**Finding a target volume per atom among crystals that contain gallium**

Question for this entry: which of the 11 crystals that contain gallium reaches a volume per atom of 22.77 Å³ (within 0.60 Å³)? Each candidate gets its own SevenNet-0 calculation in SevenNet.

Candidates with their mean atomic mass, known in advance:

```
candidate,mean atomic mass (u)
Al3GaIn2P6 (P31m),47.2
Al2Ga3Sb5 (R3m),87.2
GaIn2BiSe6 (R3),98.2
ScGa2BN4 (Pm),31.4
Ga3As2P (Cc),65.0
ScGa2InO6 (Cm),39.5
Ga5InAs6 (R3),76.1
Ti4Ga2FeCo5 (Amm2),56.8
AlGaCu2O4 (P2/m),36.0
Al3GaH12 (R-3m),10.2
Ga2In4As5P (C2),83.7
```

I go by a trend among crystals that contain gallium: a higher mean atomic mass usually comes with a larger volume per atom. Starting with ScGa2BN4, I get a volume per atom of 10.79 Å³. Too low. I moved to Ga5InAs6, whose mean atomic mass is higher (76.1 u), and got 24.71 Å³. A straight line through the last two results puts the target at a mean atomic mass of about 69.9 u. Among those left, Ga3As2P comes nearest (65.0 u), and it gives 22.68 Å³. This is within tolerance, so the search ends here after three runs.